The aim was to identify, among 12 crystals that contain aluminium, a crystal whose density equals 4.921 g/cm³ to within 0.060 g/cm³. Calculations at the PET-OMat-S level were run with UPET 0.3.1 for one candidate at a time. For all candidates, the mean atomic mass was known beforehand. The values are given below.

```
candidate     structure  mean atomic mass (u)
Al2Ga2Sb3As          Cm                 79.20
AlGa2BP4            R3m                 37.64
Al2GaInSb4           Pm                 90.69
Zn2Al2Pd5Pt7      I-42m                130.15
Al2Ga2SbAs3        Amm2                 67.49
ScAlN2           Pna2_1                 24.99
YScAl2N4         P4/mmm                 30.48
Al5In2N7          I-4m2                 33.04
YSc3Al2N6            C2                 30.15
GaAlAs2          Pmn2_1                 61.64
AlGa2InS6            R3                 47.36
ZnAl2SnN4            Pm                 36.76
```

The selection is guided by earlier results for crystals that contain aluminium, in which a higher mean atomic mass mostly went with a higher density.

The calculations began with AlGa2InS6, whose density came out as 4.040 g/cm³. The value falls short of the target. Accordingly, Al2Ga2SbAs3, whose mean atomic mass is higher at 67.49 u, was calculated next and yielded 4.438 g/cm³. Drawing a straight line through the previous two results pointed to a mean atomic mass of about 91.92 u. Among those left, Al2GaInSb4 (90.69 u) was closest. Its result was 4.750 g/cm³. A result below the target was obtained, so Zn2Al2Pd5Pt7 was selected, having a higher mean atomic mass of 130.15 u. The calculation gave 14.399 g/cm³. The search was ended without a match. From the results obtained so far and the rule by which the search was guided, the mean atomic mass of the wanted crystal is expected to lie between 90.69 u and 130.15 u, but none of the untried candidates falls in that interval. The closest result was obtained for Al2GaInSb4, with 4.750 g/cm³.